Which of 8 crystals of space group P-6m2 that contain carbon has a density of states near the Fermi level of 0.40 states/eV per atom, within 0.01 states/eV per atom? We calculate the density of states near the Fermi level for one candidate at a time, with LDA in SIESTA.

Earlier calculations give the volume per atom of each candidate. The table below lists them.

<table>
<tr><th>candidate</th><th>volume per atom (Å³)</th></tr>
<tr><td>InBC</td><td>11.73</td></tr>
<tr><td>ZrTiWC</td><td>14.27</td></tr>
<tr><td>Mo2AlC</td><td>12.71</td></tr>
<tr><td>TaNbC2</td><td>12.70</td></tr>
<tr><td>Nb2VCN2</td><td>10.01</td></tr>
<tr><td>TaVCN</td><td>11.31</td></tr>
<tr><td>Mo2GeC</td><td>12.56</td></tr>
<tr><td>AlBC</td><td>9.33</td></tr>
</table>

Among crystals of space group P-6m2 that contain carbon, a larger volume per atom mostly goes with a higher density of states near the Fermi level. Earlier results show this. It guides our choice.

The first candidate is TaNbC2. Its density of states near the Fermi level comes out as 0.43 states/eV per atom. This is too high. So we pick a crystal with a smaller volume per atom: InBC, with 11.73 Å³. It gives 0.22 states/eV per atom. A linear estimate through the two most recent results gives a volume per atom of about 12.56 Å³. Of the candidates still available, Mo2GeC lies nearest at 12.56 Å³, and its result is 0.40 states/eV per atom. The result is close enough to 0.40 states/eV per atom, and the search stops here.